# Adjusting pressure to reach a set Fermi velocity for AlRu (CsCl type)

Objective: a Fermi velocity of 5.87 ×10⁵ m/s ± 0.02 ×10⁵ m/s for AlRu (CsCl type), reached by adjusting the pressure. Method: r2SCAN, run in VASP. The available settings are limited to 0, 3, 6 and 12 GPa, and no runs are possible in between.

A first run at 12 GPa gives a value of 6.15 ×10⁵ m/s.
Setting 3 GPa was chosen next. The first run, at the end of the available range, had given a value above the target, which leaves only settings on one side. The run with 3 GPa gives 5.90 ×10⁵ m/s.
The value moved toward the target without reaching it. A run further on, at 0 GPa, yields 5.82 ×10⁵ m/s.
The search stops here without a result inside the tolerance. The target, 5.87 ×10⁵ m/s, falls between the values from the neighbouring settings 0 GPa and 3 GPa. Setting 3 GPa gives the closest value, 5.90 ×10⁵ m/s. By linear interpolation, the target would be reached at about 1.9 GPa.